This memo covers a search through 13 crystals that contain aluminium for an elastic constant C11 of 106 GPa, with a tolerance of 10 GPa. I run PET-OMAD-S calculations in UPET 0.3.1 on one candidate at a time. For each candidate, the formation energy is known from earlier calculations:

| candidate | formation energy (eV/atom) |
|---|---|
| Sc2AlGaN4 (P4/mmm) | −1.310 |
| Al4CuPt (R-3m) | −0.510 |
| YAl2Ga3N6 (P3m1) | −0.954 |
| AlCuS2 (I-42d) | −0.837 |
| AlGa2BAs4 (P3m1) | −0.108 |
| Al3PN2 (P3m1) | −0.896 |
| AlGePbH (P3m1) | 0.141 |
| InAlN2 (P4/nmm) | −0.443 |
| AlAg (R-3m) | −0.098 |
| ScZnAlPd (F-43m) | −0.687 |
| Al2GaSb2P (P3m1) | −0.206 |
| Al5SbAs2P2 (R3m) | −0.387 |
| AlCuPt2 (P4/mmm) | −0.709 |

Earlier results for crystals that contain aluminium show that those with a higher formation energy mostly have a lower elastic constant C11. This relation guides the choice among the candidates. First run: Al5SbAs2P2, giving 117 GPa. Above the target, so next comes Al2GaSb2P, whose formation energy is higher at −0.206 eV/atom. It gives 102 GPa. The result meets the target value 106 GPa, so this is the crystal I was looking for.